## Pressure as a means of setting the volume per atom of Co4PdPt3 (Pmmm)

The aim is to find the pressure at which Co4PdPt3 (Pmmm) has a volume per atom of 12.486 Å³, to within 0.040 Å³. Calculations were carried out with PBEsol in VASP. The available settings are limited to 0, 4, 8, 12 and 16 GPa.

The value obtained at 4 GPa, the starting point, is 12.649 Å³. So far the value is too high. It is known that pressure lowers the volume per atom. The search therefore continues with 12 GPa, and the result is 12.290 Å³.

According to a straight line through the last two values, the target should be met at roughly 7.6 GPa. The run at 8 GPa, the nearest setting available, gives 12.462 Å³. This agrees with the target of 12.486 Å³ within the tolerance, and the search ends after three runs.